For MgCd2S3 (Imm2), the share of S replaced by Te is sought at which the lattice parameter a comes to 7.33 Å, within 0.04 Å. Each run is a calculation with r2SCAN in VASP. The set of settings at which calculations were possible is limited to 0, 33.3, 66.7, 83.3 and 100 %.

The first calculation, at 66.7 %, gives 7.64 Å. Being too high, the first value calls for a second run, since the appropriate direction cannot be inferred from one result. At 0 %, the value is 7.10 Å.

On a linear estimate from the last two points, the target should be reached at roughly 28 %. At 33.3 %, the nearest setting available, the calculation gives 7.36 Å. With this result inside the tolerance, the search is complete after three runs.